Screening crystals that contain indium for a target minimum direct gap

Among 12 crystals that contain indium, the aim is a minimum direct gap of 0.69 eV within 0.04 eV. Candidates are calculated one after another with PBE+D3(BJ) in VASP. Before these calculations, all structures had been relaxed with PBEsol. Below, each candidate appears with its known mean atomic mass.

```
candidate,structure,mean atomic mass (u)
AlGaIn2N4,Cm,48
InGaZnO4,R3m,45
Al2Ga3InAs6,P31m,69
AlIn3P4,Cm,62
Al2InSbAs2,Imm2,73
AlIn2Sb2P,Cm,89
AlGaInAs3,Imm2,73
GaInCdO4,R3m,52
In7As3P4,Cm,82
AlInAsP,Pmm2,62
InP,zinc blende,73
Al2In4Sb3P3,Cm,81
```

For crystals that contain indium, earlier results point to a trend: a higher mean atomic mass mostly comes with a smaller minimum direct gap. The choice of candidates follows it.

1. Starting with AlIn2Sb2P, the calculation gives 0.35 eV.
2. Since the result is too low, the next candidate has a lower mean atomic mass. Al2InSbAs2, with 73 u, gives 0.67 eV.

That is close enough to 0.69 eV, so the search stops after two runs.